At which biaxial strain in the (010) plane does the band gap of Na2SiO3 (Cmc2_1) come to 5.52 eV, within 0.01 eV? This is answered by HSE06@PBE calculations carried out in GPAW. The crystal structures were relaxed with PBEsol before these calculations. Calculations can be carried out only at -2.4, -1.2, 0, +1.2 and +2.4 %.

The first run, at 0 %, gives 5.68 eV.

This is too high, and the direction is not yet known, so a second run is made at +2.4 %. It gives 5.53 eV. The target of 5.52 eV is thus met within the tolerance, and the search is concluded after two runs.